Among crystals of space group P4/mmm, a crystal with the wanted volume per atom

Which of these 10 crystals of space group P4/mmm has a volume per atom of 13.3 Å³, to within 0.2 Å³? We work through them one at a time with BEEF-vdW in VASP 6.6.1. Below is the mean atomic mass of each candidate, known before the search starts.

```
candidate	mean atomic mass (u)
AlNi5As	56.5
MnIr	123.6
Cr5Mo3	68.5
In2Co	96.2
Al4CuIr	60.6
TaRh	141.9
NbAl5Co4	46.4
TaWSi4	79.5
BaNaTi2O6	35.2
BaNaZr2O6	43.9
```

A useful guide for crystals of space group P4/mmm: in earlier results, a higher mean atomic mass mostly came with a larger volume per atom. We choose candidates with this in mind. Our first calculation is for AlNi5As: 12.4 Å³. The result is below the target. We move to a higher mean atomic mass and pick Cr5Mo3 (68.5 u), which gives 13.3 Å³. That meets the target of 13.3 Å³ within the tolerance, and the search stops here.